For NaBr (rock salt), the pressure is to be found at which the linear thermal expansion coefficient at 300 K comes to 38.3 ×10⁻⁶/K, with a tolerance of 1.0 ×10⁻⁶/K. The runs are done with PBEsol in VASP 6.6.1. No settings other than 0, 2, 4 and 6 GPa are accessible for the runs.

The first run is made at 2 GPa, and 26.8 ×10⁻⁶/K is obtained.

The result is too low, and the direction cannot be told from a single run. At 0 GPa, 38.8 ×10⁻⁶/K is then found.

Since the tolerance is satisfied, the search stops at this point, after two runs.

An exact 38.3 ×10⁻⁶/K would be expected at about 0.08 GPa, as interpolated between the runs.